## Tuning the band gap of MgBe2P2 (P-3m1) by strain along [11-20] under uniaxial stress

For MgBe2P2 (P-3m1), the strain along [11-20] under uniaxial stress is sought that gives a band gap of 0.999 eV to within 0.020 eV. Each setting is evaluated with r2SCAN in Quantum ESPRESSO 7.5. Before these calculations, all structures had been relaxed using LDA. Runs can be carried out at -2.4, -1.6, -0.8 and 0 %, and at no other settings.

A first calculation is made at −0.8 % and gives 0.971 eV.

The value is too low. Since one run alone does not indicate the direction, a second calculation follows at 0 %, yielding 1.048 eV.

The target 0.999 eV falls between the results for −0.8 % and 0 %, which are adjacent settings. Both miss the tolerance. Closest: −0.8 %, at 0.971 eV. A straight line between the two results crosses the target near −0.51 %.